Here we have 13 crystals that contain scandium, and we want the one whose effective electron mass is 1.04 mₑ, give or take 0.06 mₑ. The effective electron mass of each candidate gets calculated with mBJ in VASP, one after the other. For the structures, we used ones already relaxed with PBEsol, a separate method from the one used here.

Earlier calculations have the minimum direct gap for all the candidates, listed below.

```
candidate          minimum direct gap (eV)
YScAl2O6 (R3)                         5.96
ScAgSe2 (R3m)                         2.13
ScAgS2 (R3m)                          2.59
LuScO3 (R3m)                          4.96
Ba2ScNbO6 (Amm2)                      2.29
NaScO2 (R-3m)                         6.06
LaScO3 (P-3m1)                        4.03
LuScTa2O8 (P2)                        5.40
ScAgTe2 (R3m)                         1.32
ScAlO3 (R32)                          5.86
ScGa2InO6 (P-3m1)                     4.38
Y6ScInN8 (C2/m)                       1.57
ScAgO2 (R3m)                          3.40
```

Because earlier results for crystals that contain scandium show a larger minimum direct gap mostly paired with a larger effective electron mass, the minimum direct gap guides which candidate to try. Starting with LuScTa2O8, we get an effective electron mass of 2.04 mₑ. The result exceeds the target, and the search turns to a smaller minimum direct gap. The choice is ScAgS2, at 2.59 eV, which yields 0.85 mₑ. A linear estimate from the last two results suggests a minimum direct gap of roughly 3.04 eV. The nearest remaining candidate is ScAgO2, with 3.40 eV, and it gives 0.63 mₑ. Here the rule of thumb fails, since ScAgO2 ends up further from the target, so something besides the minimum direct gap plays a part. Since the result is too low, the next choice is ScGa2InO6, with a larger minimum direct gap of 4.38 eV. The calculation gives 0.43 mₑ. So ScGa2InO6 is a step the wrong way, which tells us there's more to this than the minimum direct gap. Since the result is below the target, I chose a crystal with a larger minimum direct gap, namely LuScO3 (4.96 eV), which gave 1.00 mₑ. That matches 1.04 mₑ, so the search ends here after five runs.